**Screening crystals with the spinel structure for a prescribed volume per atom**

Calculations with PBE in VASP are used to search 9 crystals with the spinel structure for one with a volume per atom of 11.9 Å³, within 0.6 Å³. Only one candidate is calculated at a time. Values of mean atomic mass, already available for all candidates, are listed here.

| candidate | mean atomic mass (u) |
|---|---|
| ZnCr2Te4 | 97.1 |
| Li2CdCl4 | 38.3 |
| Ga2CdO4 | 45.1 |
| Y2MnSe4 | 78.4 |
| MnRh2O4 | 46.4 |
| Co2CuO4 | 35.1 |
| MgIn2S4 | 54.6 |
| MnCr2O4 | 31.8 |
| Al2HgS4 | 54.7 |

Earlier results for crystals with the spinel structure show that those with a higher mean atomic mass mostly have a larger volume per atom. This is used to guide the choice of the next candidate.

Al2HgS4 is calculated first. The result is 20.1 Å³. As the result is too high, MnCr2O4 is taken next, its mean atomic mass of 31.8 u being lower. The calculation gives 10.8 Å³. The linear estimate from the last two results is a mean atomic mass of about 34.5 u. Since Co2CuO4, at 35.1 u, is the closest candidate remaining, it is calculated next, giving 9.6 Å³. For Co2CuO4, the value departs from the target instead of approaching it, which shows that the mean atomic mass is not the only factor. The search goes on. Since the result falls short of the target, the next candidate should have a higher mean atomic mass. Ga2CdO4 is chosen (45.1 u), and 12.0 Å³ is obtained. The crystal sought has thus been found, after four runs.